This protocol describes a search for the biaxial strain in the (100) plane at which the in-plane stress of Fe3Co2 (Fmmm) equals -1.84 GPa within 0.30 GPa. All runs use MEAM in LAMMPS. Keep in mind that calculations are possible at -2, -1, +1 and +2 % and at no other settings.

The first run, at -2 %, gives -3.15 GPa. Known from physics: more stretching needs more tensile stress. With the current value too low, the search moves to +1 % and obtains 1.89 GPa.

From a linear estimate through the two most recent runs, the target should lie at about -1.2 %. The next run is at -1 %, the nearest available setting, and gives -1.76 GPa. The target is reached within the tolerance after three runs, and the search is complete.